Search over strain along [010] under uniaxial stress for a target volume per atom of Cd2TeSe (Cm)

Calculations with PBE in GPAW were used to find at which strain along [010] under uniaxial stress the volume per atom of Cd2TeSe (Cm) came to 32.91 Å³, within 0.03 Å³. No runs were possible at settings other than -3, -1.5, 0, +1.5 and +3 %.

At 0 %, the first result was 32.65 Å³.

At this point the result was too low. It is known that stretching a crystal usually gives it more volume, so the search moved to +3 %. This gave 32.93 Å³.

That value was close enough to 32.91 Å³, and the search stopped there, having taken two runs.